The goal is a formation energy of −1.79 eV/atom, within 0.07 eV/atom. There are 9 crystals of space group Cmmm to choose from, and each is calculated with SevenNet-0 in SevenNet 0.13.0 only when needed. Each candidate's mean atomic mass is given below. It does not need to be calculated:

```
candidate	mean atomic mass (u)
Nb2CuRu	87.6
MnCo2Pt5	143.5
ZrHfN	94.6
TaSO	76.3
TiIr3O8	62.7
In2CoAu	121.4
NbSb2O7F	42.5
Sr3Zr2HfO9	51.2
YbPd3Pt2	147.1
```

To pick the next candidate, we use a trend seen in earlier results for crystals of space group Cmmm: a higher mean atomic mass mostly comes with a higher formation energy.

We start with In2CoAu. Its formation energy comes out as 0.01 eV/atom.

With the value above the target, TiIr3O8 is chosen for its lower mean atomic mass of 62.7 u. It yields −1.32 eV/atom.

Since the result is too high, we pick a crystal with a lower mean atomic mass, namely NbSb2O7F (42.5 u), and get −1.74 eV/atom.

Here the search ends, since this is the crystal we wanted.